### Finding the pressure for a set isotopically pure lattice thermal conductivity at 300 K in BaCl2 (fluorite)

At which pressure does the isotopically pure lattice thermal conductivity at 300 K of BaCl2 (fluorite) come to 7.1 W/(m K), within 0.3 W/(m K)? Calculations with PBEsol in GPAW answer this. Runs are possible at 0, 2, 4 and 6 GPa only.

The first run, at 0 GPa, gives 3.3 W/(m K).

The opening run takes the outermost setting and falls short of the target. No setting lies further out, so the next candidate is 4 GPa. It gives 7.2 W/(m K).

This meets the target: 4 GPa gives 7.2 W/(m K), after two runs.